The task is to find the pressure that brings the minimum direct gap of SrCaSn2O6 (Fm-3m) to 3.78 eV. A deviation of up to 0.04 eV is accepted. We use HSE06@PBE in GPAW 26.7.0. The crystal structures had been relaxed with r2SCAN before these calculations. The available settings are 0, 2.5, 5 and 7.5 GPa. No others can be used.

The first run, at 0 GPa, gives 3.32 eV. The search started from an extreme setting. That run gave a value that was too low. All remaining settings therefore lie on one side. The next choice was 5 GPa, which gave 3.71 eV. The value moved the right way but has not reached the target. We continue to 7.5 GPa. It yields 3.90 eV. No setting meets the target of 3.78 eV. It falls between the results for 5 GPa and 7.5 GPa, which are neighbours. Both miss the tolerance. 5 GPa comes closest, at 3.71 eV. Linear interpolation places the target near 5.9 GPa.